**Finding the pressure at which ScInN2 (R-3m) reaches the wanted lattice parameter c**

At what pressure does the lattice parameter c of ScInN2 (R-3m) come to 15.48 Å, within 0.01 Å? The runs below, done with r2SCAN in the unnamed code, answer this. Keep in mind that we can run it at 0, 2, 4, 6 and 8 GPa, and at no other setting.

The first setting tried was 6 GPa, and it gave 15.50 Å. The value so far is too high. Since pressure usually shortens the lattice parameters, the next setting belongs on the side that corrects this, so I tried 8 GPa, which gives 15.45 Å. Neither 6 GPa nor 8 GPa gives a result within the tolerance, although they are neighbouring settings and 15.48 Å lies between their results. Of the two, 6 GPa comes closest, at 15.50 Å. Drawing a straight line between the two results puts the target at about 6.8 GPa.